Task: find which of 10 crystals of three elements has a maximum zone-centre phonon frequency without LO shift of 240 cm⁻¹, within 20 cm⁻¹. The maximum zone-centre phonon frequency without LO shift is calculated for one candidate at a time, with PET-OMAD-S in UPET.

From earlier calculations, the mean nearest-neighbour distance of every candidate is known. It is listed below.

| candidate | mean nearest-neighbour distance (Å) |
|---|---|
| LiZnP (half-Heusler) | 2.456 |
| Ba3Sc2S6 (I4/mmm) | 2.621 |
| SiGe5P8 (Pm) | 2.314 |
| Zr4C3O (Cmmm) | 2.297 |
| KSnBi (P6_3mc) | 3.180 |
| IrRuGe2 (Pmc2_1) | 2.468 |
| NbAu3Se4 (P-43m) | 2.522 |
| InBSb2 (R3m) | 2.421 |
| SrMoO4 (I4_1/a) | 1.908 |
| TiTaCu2 (Heusler) | 2.648 |

Guide for the choice: among crystals of three elements, a larger mean nearest-neighbour distance has mostly come with a lower maximum zone-centre phonon frequency without LO shift in earlier results. First candidate: Ba3Sc2S6. Its maximum zone-centre phonon frequency without LO shift is 398 cm⁻¹. Too high, so we look for a larger mean nearest-neighbour distance. TiTaCu2 has 2.648 Å. It gives 235 cm⁻¹. The target was 240 cm⁻¹. This crystal meets it, so the search stops.